The question: which of 12 crystals that contain aluminium has a formation energy of -1.595 eV/atom, within 0.100 eV/atom? We calculate the formation energy with r2SCAN in VASP 6.6.1, one candidate at a time.

Earlier calculations give us the mean nearest-neighbour distance of every candidate, listed below.

| candidate | structure | mean nearest-neighbour distance (Å) |
|---|---|---|
| AlCuIr | Imma | 2.4617 |
| Al2Si2O7 | C2/c | 1.6425 |
| Al2CuAuS4 | I-4 | 2.2967 |
| AlGaIn3Sb5 | Pm | 2.7252 |
| Al4Cu4Se7S | Imm2 | 2.3640 |
| AlPO4 | P3_121 | 1.5597 |
| TiTaAl2 | I4/mmm | 2.8161 |
| Al3Pd4Ge | R3 | 2.5613 |
| Sc2Al3InN6 | P-3m1 | 2.1230 |
| Al2GaIn5Te8 | C2 | 2.7732 |
| LuScAlInO6 | R3 | 1.9972 |
| AlGaIn3P5 | R3m | 2.4361 |

Earlier results give a guide for crystals that contain aluminium: when the mean nearest-neighbour distance is larger, the formation energy is mostly higher as well. The first candidate is Al4Cu4Se7S, and its formation energy comes out as -0.771 eV/atom. Too high, so we move to a smaller mean nearest-neighbour distance and try Sc2Al3InN6 (2.1230 Å), which gives -1.369 eV/atom. Drawing a straight line through the two latest results, we expect the target near a mean nearest-neighbour distance of 2.0319 Å. We take LuScAlInO6 (1.9972 Å) and get -3.164 eV/atom. Let's close this search. Our rule and the runs so far tell us the right crystal should sit between 1.9972 Å and 2.1230 Å in mean nearest-neighbour distance. There is no remaining candidate in that interval. Of everything we computed, Sc2Al3InN6 came closest, with -1.369 eV/atom.